Calculations with PBEsol in VASP were run to find the biaxial strain in the (0001) plane that brought the strain normal to the plane of Cd4Hg2Te5Se (P3m1) to 2.011 % within 0.200 %. Only the settings -2.4, -1.2, +1.2 and +2.4 % were available for runs.

At +1.2 %, the initial run yielded -1.020 %. Because a crystal that is stretched in a plane usually gets thinner across it, and because the value so far was too low, the search continued with -1.2 %. This run gave 1.020 %.

A straight line through the last two runs reached the target at about -2.4 %. The nearest available setting was -2.4 %, which gave 2.066 %. The tolerance was met, and the search ended here.